# Finding the biaxial strain in the (110) plane that gives BeS (zinc blende) the wanted density

We looked for the biaxial strain in the (110) plane at which the density of BeS (zinc blende) comes to 2.38 g/cm³, give or take 0.01 g/cm³. All runs were done with PBEsol in VASP. Keep in mind that results exist only at -1.5, -0.75, 0, +0.75 and +1.5 %.

A first calculation at 0 % comes out at 2.40 g/cm³. The value so far is too high. Since stretching a crystal usually lowers its density, the next setting to try is +1.5 %, which gives 2.35 g/cm³. A straight line through the last two runs reaches the target at about +0.60 %. The nearest available setting is +0.75 %, which gives 2.38 g/cm³. That counts as a match for the target, and the search ends here after three runs.